At what biaxial strain in the (001) plane does Co2AuBiO4 (C2/m) have a volume per atom of 11.82 Å³, within 0.02 Å³? PBEsol runs in VASP are used to find out. Runs are possible only at -3, -2, -1 and 0 %.

At 0 %, the first result is 11.96 Å³. Current value: too high. It is known that stretching a crystal usually gives it more volume. Accordingly, −1 % comes next and gives 11.82 Å³. That is within the tolerance of the target, so the search ends.